At which pressure does the lattice parameter a of AlGaSbAs (P3m1) reach 4.138 Å, within 0.002 Å? I answer this with PBEsol calculations in GPAW. My calculations cover 0, 0.5, 1 and 1.5 GPa and nothing else.

The first run, at 0 GPa, gives 4.160 Å.

The value so far is too high. Since pressure usually shortens the lattice parameters, I moved to 1 GPa, which gave 4.138 Å. That is close enough to the target of 4.138 Å, and the search ends here.